This entry searches 9 crystals of two elements for a density of 7.26 g/cm³ within 0.20 g/cm³. Each candidate is calculated in turn with vdW-DF-cx in SIESTA. Candidates listed with their known mean atomic mass:

```
candidate           mean atomic mass (u)
ZrN (rock salt)                       53
Co7Rh (Fmmm)                          64
MnCl2 (R-3m)                          42
NbS2 (P6_3/mmc)                       52
FeIr3 (Cu3Au type)                   158
HgSb3 (I4/mmm)                       141
YHg (CsCl type)                      145
ZrO2 (P2_1/c)                         41
PtSe2 (CdI2 type)                    118
```

Earlier results for crystals of two elements show that those with a higher mean atomic mass mostly have a higher density. This trend guides the choice of candidates, and it applies only to crystals of two elements. Starting with Co7Rh, the calculated density is 9.72 g/cm³. The next candidate, ZrO2, has a lower mean atomic mass of 41 u and gives 5.84 g/cm³. Drawing a straight line through the last two results gives a mean atomic mass near 49 u. NbS2, with 52 u, is the closest left and gives 4.54 g/cm³. NbS2 goes against the expected trend and lands further from the target. The mean atomic mass alone does not decide, and the search goes on. The next candidate, ZrN, has a higher mean atomic mass of 53 u and gives 7.31 g/cm³. The value lies within the tolerance, so this crystal is the answer to the search.